Question: at which biaxial strain in the (0001) plane does the Fermi velocity of Ti2PBr (P-6m2) reach 2.425 ×10⁵ m/s, within 0.020 ×10⁵ m/s? Answered by calculations with AM05 in ABINIT. Before these calculations, each structure was relaxed with PBE. Runs can be set up at -1, 0, +1 and +2 %. Intermediate settings are not possible.

Initial setting 0 %. Result: 2.246 ×10⁵ m/s.
Below target. To find the direction, a second run at −1 %: 2.414 ×10⁵ m/s.
The run at −1 % gives 2.414 ×10⁵ m/s, which meets the target. Runs made: two runs.